The aim is to find the pressure that brings the volume per atom of BaSe (rock salt) to 35.63 Å³, within 0.08 Å³. This is done by a sequence of calculations with PET-OMat-S+D3(BJ) in UPET. The settings open to calculation are restricted to 0, 0.5, 1 and 2 GPa.

A first calculation is made at 0 GPa, giving 36.08 Å³. Because the current result is too high and pressure lowers the volume per atom, the search proceeds to 1 GPa. The value found there is 35.20 Å³.

A straight line through the last two runs reaches the target at about 0.51 GPa. The nearest available setting is 0.5 GPa, which gives 35.63 Å³. This value lies within the tolerance of the target, so the search is concluded after three runs.

For reference, the runs are summarised below in the sequence in which they were made.

| pressure (GPa) | volume per atom (Å³) |
|---|---|
| 0 | 36.08 |
| 1 | 35.20 |
| 0.5 | 35.63 |